Task: find the biaxial strain in the (001) plane at which the mean nearest-neighbour distance of Zr3Hf2O10 (I4/mmm) reaches 2.2536 Å, within 0.0020 Å. Calculations use MACE-MPA-0 in MACE. Results can be obtained only for 0, +1, +2 and +3 %.

The first run is at 0 %. It gives 2.2134 Å.

It is known that stretching a crystal usually moves its atoms apart. The value is too low, so +1 % is the next setting. It gives 2.2263 Å.

A straight line through the last two runs reaches the target at about +3.1 %. The nearest available setting is +3 %. It gives 2.2529 Å.

That meets the target of 2.2536 Å within the tolerance. No further runs are needed.